At which thickness of a film with (100) faces would the surface energy of TaWMo (I4mm) come to 4.137 J/m², within 0.006 J/m²? This was determined by r2SCAN+rVV10 calculations in the unnamed plane-wave code. Only the settings 4.8, 6.4, 7.9 and 9.5 Å were available for the runs.

At 9.5 Å, the first run gave 4.234 J/m². A value that was too high came from the first run, which had used the setting at the end of the range. The search therefore continued with 7.9 Å on the only side left, and this run gave 4.232 J/m². The last step had gone the right way but not far enough, so the next run was made at 4.8 Å, further on. It gave 4.118 J/m². Since the target fell between the values at 4.8 Å and 7.9 Å, 6.4 Å was chosen next. It gave 4.140 J/m². This met the tolerance, and no further runs were needed. In total, four runs were made.